Among 14 crystals that contain selenium, the aim was a band gap of 0.75 eV to within 0.10 eV. Each candidate was calculated in turn with PW91 in FLEUR. Structural relaxation had been done separately, with PBEsol. Each candidate's mean atomic mass, known beforehand, is listed here.

| candidate | structure | mean atomic mass (u) |
|---|---|---|
| NbCu3Se3S | R3m | 69.1 |
| MgScSe2I | P2/m | 70.8 |
| Mg2Hg3Se5 | Imm2 | 104.5 |
| Mg2ZnCdSe4 | Pm | 67.8 |
| GeBiSbSe4 | I-4m2 | 102.8 |
| ZnCdTeSe | P3m1 | 96.1 |
| Hf2Sn2SeS7 | P1 | 74.8 |
| Ca2SeS | P-6m2 | 47.8 |
| ZnPbTeSe | P3m1 | 119.8 |
| Ba3SeO2 | I4/mmm | 87.2 |
| Fe2SeO | R-3m | 51.7 |
| BeSe | zinc blende | 44.0 |
| ErTlSe2 | R-3m | 132.4 |
| Ca4Te3Se | Pm-3m | 77.8 |

Among crystals that contain selenium, earlier results had shown that the band gap was mostly smaller where the mean atomic mass was higher. We used this to pick candidates. The first candidate was Mg2ZnCdSe4, with a band gap of 1.42 eV. Since the result was too high, we chose Ba3SeO2, with a higher mean atomic mass of 87.2 u. It gave 1.80 eV. Contrary to the rule of thumb, Ba3SeO2 took the result further from the target. The mean atomic mass alone did not decide the outcome, and we continued. Since the result was too high, we chose ZnPbTeSe, with a higher mean atomic mass of 119.8 u. It gave 0.55 eV. From a straight line through the two latest results, the target lay near a mean atomic mass of 114.6 u. We took Mg2Hg3Se5, at 104.5 u, and obtained 0.27 eV. Mg2Hg3Se5 did not follow the rule of thumb, and its result moved away from the target. The mean atomic mass was clearly not all that mattered, and we kept going. Since the result was too low, we chose ZnCdTeSe, with a lower mean atomic mass of 96.1 u. It gave 0.73 eV. It met the target of 0.75 eV, so no further crystals were examined.